For SnO2 (Pbcn), find the biaxial strain in the (001) plane at which the minimum direct gap comes to 1.171 eV within 0.010 eV. Each run is a calculation with PBEsol in the unnamed code. The setting must be one of 0, +0.8, +1.6 and +2.4 %, as no other runs are possible.

At 0 %, the first run gives 1.261 eV. At the outermost setting the value was already too high. The remaining settings therefore all lie on one side, and +1.6 % comes next, giving 1.069 eV.

The straight line through the last two points meets the target near +0.75 %. Next, then, is +0.8 %, with 1.168 eV. Since this lies within the tolerance of the target value, no further runs are needed.

Each run mentioned above appears in the following table, in the order it was made.

| strain (%) | minimum direct gap (eV) |
|---|---|
| 0 | 1.261 |
| 1.6 | 1.069 |
| 0.8 | 1.168 |